We look for the strain along [0001] under uniaxial stress at which MgGeN2 (R-3m) has a volume per atom of 9.849 Å³, within 0.010 Å³. The runs use PBE in VASP. The set of settings for which results can be obtained is limited to -0.8, 0, +0.8 and +1.6 %.

The search begins at 0 %, where the value is 9.780 Å³. With the value too low, the next setting is chosen on the side indicated by physics: stretching a crystal usually gives it more volume. This gives +0.8 %, with the result 9.844 Å³. This meets the target 9.849 Å³ within the tolerance. The search ends, having taken two runs.